# Finding the strain along [110] under uniaxial stress at which SiO2 (rutile) reaches a target isotopically pure lattice thermal conductivity at 300 K

At which strain along [110] under uniaxial stress does the isotopically pure lattice thermal conductivity at 300 K of SiO2 (rutile) come to 73.06 W/(m K), within 1.00 W/(m K)? This was determined from PBEsol calculations in Quantum ESPRESSO 7.5. Only the settings -2, -1, 0, +1 and +2 % are accessible in the present set of runs.

We started at 0 %, which gives 80.86 W/(m K).

Being too high, the result alone does not indicate the way to go, so we tried +1 % next and obtained 73.05 W/(m K). Since this result is within the tolerance, no further runs were needed. In total, the search took two runs.